We want the pressure at which the volume per atom of HfO2 (fluorite) comes to 10.54 Å³, give or take 0.04 Å³. Calculations with PBEsol in the unnamed plane-wave code should tell us. For this study, runs are limited to -2, 0, 4.5, 9 and 22.5 GPa, with nothing in between.

Our first run is at 0 GPa. It comes out at 10.69 Å³. So far the result is too high. We know that pressure lowers the volume per atom, so that points to 9 GPa as the next setting. It gives 10.36 Å³.

A linear estimate from the last two points puts the target near 4.1 GPa, so we run the closest setting, 4.5 GPa, and get 10.52 Å³. Good enough: it is inside the tolerance band around 10.54 Å³, so no further runs are needed.